Finding the share of N replaced by C at which ZrHf5N6 (C2/m) reaches a chosen maximum zone-centre vibration frequency

The aim here is to find the share of N replaced by C at which the maximum zone-centre vibration frequency of ZrHf5N6 (C2/m) reaches 597.7 cm⁻¹, within 4.0 cm⁻¹. This is done with calculations using PET-MAD-S 1.6 in UPET. It should be kept in mind that runs are possible only at 33.3, 50, 83.3 and 100 %.

The value at 83.3 %, the first setting tried, is 672.1 cm⁻¹. So far the value is too high, and one run cannot tell which way to go. The second run, at 50 %, gives 632.8 cm⁻¹.

A straight line through the last two runs reaches the target at about 20 %. The nearest setting available is 33.3 %, which gives 599.2 cm⁻¹. Since this lies within the tolerance, no further runs are needed.